For V2W2Te3S5 (Cm), which biaxial strain in the (100) plane gives a density of 7.150 g/cm³ within 0.020 g/cm³? Calculations with r2SCAN+D3(BJ) in the unnamed code decide. Given: calculations can be carried out at -2.4, -1.2, 0, +1.2 and +2.4 % and at no intermediate or further setting.

Run 1 (+2.4 %): 6.690 g/cm³. It is known that stretching a crystal usually lowers its density. With the value too low, the search moves to 0 %, which gives 6.918 g/cm³. By a straight line through the last two points, the target lies at about −2.4 %. Next run at −2.4 %, the nearest possible setting, gives 7.154 g/cm³. That meets the target: −2.4 %, with 7.154 g/cm³, after three runs.